Target: a mean nearest-neighbour distance of 2.1251 Å for Ge5C (P-62m), with a tolerance of 0.0010 Å. The setting to vary is the biaxial strain in the (0001) plane, and the calculations use PBE in GPAW 26.7.0. We can only run the calculations at -1, 0, +1 and +2 %.

The first run, at 0 %, gives 2.1171 Å. So far the result is too low. We know that stretching a crystal usually moves its atoms apart, so the next run uses +2 %. It gives 2.1325 Å. A straight line through the last two runs reaches the target at about +1.0 %. The nearest available setting is +1 %, which gives 2.1248 Å. This meets the target of 2.1251 Å within the tolerance. The search is complete.